The runs below search for the thickness of a film with (11-20) faces that gives SrPdP (P6_3/mmc) a work function of 3.123 eV, allowing 0.020 eV either way. They were done with TM in VASP. The crystal structures had been relaxed with r2SCAN before these calculations were made. Calculations exist at 4.1, 6.1, 8.2 and 10.2 Å. Settings in between were not run.

At 6.1 Å, the first calculation gives 3.238 eV. This is too high. With one run it is not yet clear which way to go, so a second run is made at 10.2 Å. It gives 3.576 eV. Since the result moved away from the target, a run is made at 4.1 Å instead. It gives 3.128 eV. The run at 4.1 Å gives 3.128 eV, which meets the target of 3.123 eV. In all, three runs were made.